Goal: an ionisation energy of 5.73 eV, within 0.05 eV, among 13 films that contain gallium. Candidates are run singly with PBE in GPAW 26.7.0. Geometries come from an earlier relaxation with r2SCAN.

The band gap of each candidate is known from earlier calculations and is listed below.

```
candidate,crystal structure,film,band gap (eV)
Al4GaAs5(010),Cm,4.0 Å,1.919
AlGaIn2P4(010),Cm,4.0 Å,2.033
AlGa2SbAs2(100),I-4m2,8.2 Å,0.784
Ga3Sb2As(010),Imm2,19.0 Å,0.317
AlGaBAs3(11-20),P3m1,5.8 Å,0.340
Al2GaAs3(100),Imm2,12.1 Å,1.060
AlGa3P2N2(010),Cm,8.8 Å,1.407
Al2GaSb2As(010),Imm2,6.4 Å,0.182
AlGa2N3(100),Imm2,6.3 Å,1.956
AlGaInAs3(11-20),P3m1,6.2 Å,0.468
GaN(110),zinc blende,11.1 Å,1.638
Ga3Sb2P(010),Imm2,18.7 Å,0.344
GaAlSb2(010),Pmc2_1,7.5 Å,0.827
```

For films that contain gallium, earlier results link a larger band gap to a higher ionisation energy in most cases. This trend guides which candidate comes next.

1. The first candidate is Al2GaAs3(100), with an ionisation energy of 5.07 eV.
2. To raise the value, AlGa2N3(100) (band gap 1.956 eV, so larger) is tried: 5.72 eV.

With this result inside the tolerance, this crystal is the answer. The search ends.